## A search among crystals of space group Cmc2_1 that contain silicon for a given shear modulus

The following question is considered: which of 9 crystals of space group Cmc2_1 that contain silicon has a shear modulus of 90.72 GPa, within 2.00 GPa? The shear modulus is obtained with PET-OMat-S in UPET, one candidate after another.

From earlier calculations, the formation energy is known for each of the candidates. The table below gives these values.

```
candidate    formation energy (eV/atom)
Pd4Si3Ge                         -0.504
Si2Ge3Sn                          0.044
Ag2SiTe3                         -0.084
Li2La2Si2Pb                      -0.504
Zr2TaCo2Si3                      -0.795
Pd3PtSi4                         -0.567
CoPt3Si4                         -0.639
ZrTi3Si4                         -0.787
Li2La2Si2Sn                      -0.588
```

For crystals of space group Cmc2_1 that contain silicon, a higher formation energy has mostly been found to go with a lower shear modulus in earlier results, and the choice of the next candidate is guided accordingly.

1. A value of 33.63 GPa results for Li2La2Si2Pb, the first candidate.
2. This result is too low, so a crystal with a lower formation energy is taken next: Zr2TaCo2Si3, with a formation energy of -0.795 eV/atom. It gives 101.14 GPa.
3. A straight line through the last two results places the target at a formation energy of about -0.750 eV/atom. Of the candidates left, ZrTi3Si4 comes nearest, with -0.787 eV/atom, and it gives 89.41 GPa.

This crystal meets the target of 90.72 GPa within the tolerance and is thus the one that was sought. The search required three runs.